Here the question is at what biaxial strain in the (0001) plane the density of GaBSbP (P3m1) comes to 4.786 g/cm³ within 0.020 g/cm³, and it is answered by MACE-MPA-0+D3(BJ) calculations run in MACE 0.3.16. At 0, +1.5, +3 and +4.5 %, and at no other setting, runs could be performed.

At +4.5 %, the initial value is 4.687 g/cm³. Given that stretching a crystal usually lowers its density, and that the value so far is too low, the next setting is +1.5 %. It gives 4.914 g/cm³.

From a straight line through the two most recent results, the target should be met at roughly +3.2 %. At +3 %, the nearest available setting, the result is 4.798 g/cm³. That is close enough to 4.786 g/cm³, and the search concludes after three runs.